At which biaxial strain in the (001) plane does the strain normal to the plane of TiAl (P4/mmm) come to −3.208 %, within 0.300 %? We determine this with r2SCAN in the unnamed plane-wave code. Only the settings -3, -1.5, +1.5 and +3 % are open to calculation.

At −3 %, the first run yields 3.045 %. The value so far is too high. Since a crystal that is stretched in a plane usually gets thinner across it, the next run moves to −1.5 %, which gives 1.502 %. The last two runs, joined by a straight line, point to about +3.1 %. At +3 %, the nearest available setting, the result is −3.238 %. This lies within the tolerance of the target, so the search ends.